Target: mean nearest-neighbour distance of Ge2TeS (Pm) equal to 2.5276 Å ± 0.0002 Å, varying the shear strain between [001] and [010]. Method: CHGNet 0.3.0, run in the chgnet package. Runs can be performed at 0, +1.5, +3 and +4.5 %, and at no other setting.

A first calculation at +1.5 % returns 2.5288 Å.

The value is above the target. To find which way the setting must move, a second run is made at 0 %, which gives 2.5585 Å.

Because the last step increased the distance to the target, the next run is made on the other side, at +3 %. It yields 2.5283 Å.

Since the value approached the target without reaching it, the setting is moved further, to +4.5 %, giving 2.5277 Å.

The tolerance is met, and no further runs are needed. The search took four runs.

A complete record of the runs, in the order carried out, is given below.

```json
[
  {"strain (%)": 1.5, "mean nearest-neighbour distance (Å)": 2.5288},
  {"strain (%)": 0, "mean nearest-neighbour distance (Å)": 2.5585},
  {"strain (%)": 3, "mean nearest-neighbour distance (Å)": 2.5283},
  {"strain (%)": 4.5, "mean nearest-neighbour distance (Å)": 2.5277}
]
```